At which pressure does the maximum zone-centre phonon frequency without LO shift of WS2 (P6_3/mmc) come to 449.9 cm⁻¹, to within 0.9 cm⁻¹? This is answered here by r2SCAN+D3(BJ) calculations using VASP 6.6.1. Only the settings 0, 2, 4 and 6 GPa can be used for runs.

Starting at 0 GPa, the calculation yields 443.6 cm⁻¹.

The first run was made at an extreme of the available settings, and the value obtained was too low. Only the settings on one side therefore remain, and 2 GPa is taken next. It gives 450.2 cm⁻¹.

The tolerance is met, and no further runs are needed. In all, two runs were made.

The exact target, 449.9 cm⁻¹, corresponds to about 1.91 GPa when the runs are interpolated.